## Pressure required for a target volume per atom in NiCu (P3m1)

To find at which pressure the volume per atom of NiCu (P3m1) comes to 11.01 Å³, within 0.05 Å³, we ran calculations with MEAM in LAMMPS. Calculations can be run only at the following settings: 0, 2, 4 and 8 GPa.

The search begins at 0 GPa. The result is 11.35 Å³. The value so far is too high. Since pressure lowers the volume per atom, the next run moves to 2 GPa, which gives 11.21 Å³. A linear estimate from the last two runs puts the target at about 4.9 GPa. We run the nearest available setting, 4 GPa, and get 11.09 Å³. That step was in the right direction but too short. We go further, to 8 GPa, which gives 10.86 Å³. No available setting meets the tolerance. The target of 11.01 Å³ lies between the results for the neighbouring settings 4 GPa and 8 GPa, but neither result is close enough. The nearer one is 4 GPa, at 11.09 Å³. A straight line between the two results reaches 11.01 Å³ at about 5.4 GPa.